Using PET-OMAD-S in UPET, we searched for the share of In replaced by Al at which In2AsP (Pm) has a density of 4.577 g/cm³, within 0.100 g/cm³. Only 0, 16.7, 50, 83.3 and 100 % are available as settings for the runs.

The run at 16.7 % gives 4.916 g/cm³. Too high. The next run, at 0 %, shows which way to go: it gives 5.200 g/cm³. A straight line through the last two runs points to about 37 %. The run at 50 %, the nearest setting, gives 4.278 g/cm³. Neither 16.7 % nor 50 % gives a result within the tolerance, although the two settings are neighbours and the target of 4.577 g/cm³ lies between their results. The best result is 4.278 g/cm³, for 50 %. A straight line through both results reaches the target at roughly 34 %.